Target: a density of 5.50 g/cm³ for AlCuTe2 (P3m1), within 0.03 g/cm³. Setting to vary: pressure. Each value is calculated with PBEsol in VASP. Only 0, 2, 4 and 6 GPa can be used as settings.

At 6 GPa, the first run gives 5.80 g/cm³. The current result is too high. We know that pressure raises the density. So we move to 2 GPa. The result there is 5.49 g/cm³. That is close enough to 5.50 g/cm³. We stop here.